The question is which of 9 films with (110) faces that contain silver has a work function of 4.4 eV, within 0.1 eV. We calculate the work function one candidate at a time with PBE in GPAW. From earlier calculations, the candidates have the following values of mean nearest-neighbour distance:

```
candidate      crystal structure                     film  mean nearest-neighbour distance (Å)
LiAg2Ge(110)             Heusler                    4.5 Å                                 2.69
LiAgPdGe(110)                  –   9 Å, Pd at the surface                                 2.62
LiAg2(110)                     –   7 Å, Ag at the surface                                 2.65
Ag(110)                      fcc                   11.7 Å                                 2.88
Fe2CoAg(110)                Pmmm                    6.4 Å                                 2.46
Li2AgSn(110)               F-43m                    7.0 Å                                 2.73
Li2HfAg3(110)                  –  13 Å, Hf at the surface                                 2.75
LiInAgGe(110)                  –   9 Å, In at the surface                                 2.85
LiAg(110)                      –  13 Å, Li at the surface                                 2.73
```

Earlier results for films with (110) faces that contain silver show that a larger mean nearest-neighbour distance mostly goes with a smaller work function. We use that to guide the choice.

1. The first candidate is LiInAgGe(110), and its work function comes out at 3.7 eV.
2. That is too low, so we move to a crystal with a smaller mean nearest-neighbour distance: LiAgPdGe(110), at 2.62 Å. It gives 4.2 eV.
3. Below target, so on to Fe2CoAg(110), where the mean nearest-neighbour distance is smaller (2.46 Å). It gives 4.7 eV.

Summary of where the search ended: after three runs, the results and the guiding rule point to a mean nearest-neighbour distance between 2.46 Å and 2.62 Å. None of the candidates we have not yet tried sits in that window. For reference, the nearest value we found was 4.2 eV, for LiAgPdGe(110).